Screening crystals of three elements for a given effective electron mass

Which of these 12 crystals of three elements comes to an effective electron mass of 0.609 mₑ, within 0.010 mₑ? Each is calculated in turn with PBE+D3(BJ) using VASP. Earlier calculations give the band gap of each candidate:

```
candidate        band gap (eV)
GaIn3S4 (Cm)              0.84
NaLiH2 (P4/mmm)           3.75
ZnSn3O4 (I4mm)            1.26
GeSnP2 (R3m)              0.32
MgAl2S4 (R-3m)            2.05
AlB7N8 (Amm2)             2.20
W2Te3Se (P-6m2)           0.44
In2NCl (R3m)              0.59
W4TeSe7 (P3m1)            0.68
Ga4TeSe3 (Cm)             0.55
Sn3Se4S2 (P3m1)           0.59
MgCdCl4 (C2/m)            3.90
```

For crystals of three elements, previous calculations show a trend: the band gap and the effective electron mass mostly rise together. A larger band gap therefore suggests a larger effective electron mass.

The calculation for In2NCl, the first candidate, gives 0.356 mₑ. The result is below the target. We turn to AlB7N8, whose band gap is larger at 2.20 eV, and obtain 0.611 mₑ. This result lies within the tolerance, which identifies the crystal being searched for.